## Matching a wanted maximum zone-centre phonon frequency without LO shift with one of the elemental crystals

The task: among 11 elemental crystals, find one with a maximum zone-centre phonon frequency without LO shift of 1608.22 cm⁻¹, within 10.00 cm⁻¹. Each candidate takes an LDA calculation in VASP 6.6.1, run one after another. The table below lists the mean nearest-neighbour distance of every candidate, taken from earlier calculations.

| candidate | structure | mean nearest-neighbour distance (Å) |
|---|---|---|
| Te | P3_121 | 2.9135 |
| Nb | hcp | 2.8084 |
| Cu | hcp | 2.4931 |
| Pd | P6_3/mmc | 2.7094 |
| Au | hcp | 2.8468 |
| Ge | diamond | 2.4495 |
| Si | P6_3/mmc | 2.3388 |
| Si | R-3 | 2.3516 |
| Al | P6_3/mmc | 2.8175 |
| Zr | hcp | 3.1284 |
| C | R-3m | 1.4140 |

For elemental crystals, earlier results suggest that the maximum zone-centre phonon frequency without LO shift is mostly lower when the mean nearest-neighbour distance is larger. We let this guide the search.

1. Candidate one is Si (P6_3/mmc), and its maximum zone-centre phonon frequency without LO shift is 506.21 cm⁻¹.
2. The result is below the target, so we move to a smaller mean nearest-neighbour distance. The crystal C, at 1.4140 Å, gives 1608.30 cm⁻¹.

So this is the crystal we wanted, found after two runs.